### Search among crystals that contain magnesium for a target elastic constant C12

The search covers 11 crystals that contain magnesium, with a target elastic constant C12 of 99.29 GPa and a tolerance of 3.00 GPa. Calculations are made with MACE-MPA-0 in MACE 0.3.16, one candidate at a time. The formation energy of each candidate is known from earlier calculations and is listed below.

\begin{tabular}{lr}
\hline
candidate & formation energy (eV/atom) \\
\hline
MgAg6P4 (P-6m2) & 0.13 \\
MgZnCuO3 (P3m1) & -1.60 \\
MgHfO3 (R3m) & -3.01 \\
Mg2TaPt3 (P4/mmm) & -0.80 \\
Mg2SiO4 (spinel) & -2.89 \\
MgAs2O6 (P4\_2/mnm) & -1.65 \\
Mg2Zn3Se5 (R3m) & -0.93 \\
Mg4Ta2S9 (P-3c1) & -1.11 \\
Mg6CdS7 (R-3m) & -1.29 \\
MgCuO2 (P-4m2) & -1.63 \\
MgCd4O5 (R-3m) & -1.46 \\
\hline
\end{tabular}

In choosing among the candidates, use is made of the observation that, for crystals that contain magnesium, a higher formation energy mostly goes with a lower elastic constant C12.

The first candidate is Mg6CdS7, with an elastic constant C12 of 43.59 GPa.

This is too low, so a crystal with a lower formation energy is taken next: Mg2SiO4, with -2.89 eV/atom. It gives 98.94 GPa.

The search among the crystals ends here, since this one fulfils the condition.